At what pressure does the lattice parameter c of Zr2TiO6 (Immm) reach 10.30 Å, within 0.01 Å? To be settled by LDA calculations in VASP 6.6.1. Calculations are limited to the settings 0, 2.5, 5, 7.5 and 10 GPa.

Run 1, at 0 GPa, gives 10.42 Å.

As the value is too high and pressure usually shortens the lattice parameters, the search moves to 5 GPa. This gives 10.36 Å.

A straight line through the last two runs reaches the target at about 10.0 GPa. Nearest available setting is 10 GPa, which gives 10.30 Å.

This is close enough to 10.30 Å, so the search ends here, after three runs.

The table below gives every run, in the order carried out.

\begin{tabular}{lr}
\hline
pressure (GPa) & c (Å) \\
\hline
0 & 10.42 \\
5 & 10.36 \\
10 & 10.30 \\
\hline
\end{tabular}